Which of 10 sheets that contain selenium has an effective electron mass of 0.11 mₑ, within 0.02 mₑ? The effective electron mass is calculated for one candidate at a time with r2SCAN in VASP. Before these calculations, the structures had been relaxed with a different method, PBE+D3(BJ).

Earlier calculations provide the minimum direct gap for every candidate, as shown in the following table.

```
candidate             form  minimum direct gap (eV)
Mo2SeS3       single layer                      1.8
ZrSe2             2 layers                      1.4
WMoSe4            3 layers                      1.4
SnSe2             2 layers                      1.2
MgIn2Se4      single layer                      1.3
BiSb3Te2Se4       2 layers                      0.7
Zr2Hf2Se3S5   single layer                      1.0
Bi2Sb4Te6Se3  single layer                      1.2
GeSn2Se6          2 layers                      0.8
SnSeS         single layer                      1.7
```

For sheets that contain selenium, earlier results indicate that the effective electron mass is mostly larger where the minimum direct gap is larger. The search uses this to decide which candidate to try.

The first crystal to be calculated is MgIn2Se4, and the result is 0.19 mₑ. The result is above the target. The search therefore moves to a crystal with a smaller minimum direct gap, SnSe2 (1.2 eV), which gives 0.31 mₑ. Contrary to the rule of thumb, SnSe2 lies further from the target than the previous candidate. This shows that the minimum direct gap is not the only factor, and the search goes on. To bring the value down, the next candidate should have a smaller minimum direct gap. The choice is GeSn2Se6, at 0.8 eV, which gives 0.30 mₑ. The last result exceeds the target, so BiSb3Te2Se4 is calculated next, with a smaller minimum direct gap of 0.7 eV. It gives 0.11 mₑ. With this result inside the tolerance, the crystal is identified, and the workflow stops after four runs.